The question is which biaxial strain in the (0001) plane brings the band gap of BP (P6_3/mmc) to 0.74 eV, within 0.01 eV. Each run uses LDA in GPAW. All crystal structures had first been relaxed with r2SCAN+rVV10. The search is limited to runs at -1.5, -0.75, 0, +0.75 and +1.5 %.

Starting at 0 % gives 0.72 eV. That is too low, and one run does not show which way to go. A second run at -0.75 % gives 0.69 eV.

A linear estimate from the last two runs puts the target near +0.50 %. The closest setting, +0.75 %, yields 0.74 eV. The run at +0.75 % lands within tolerance: 0.74 eV. Total: three runs.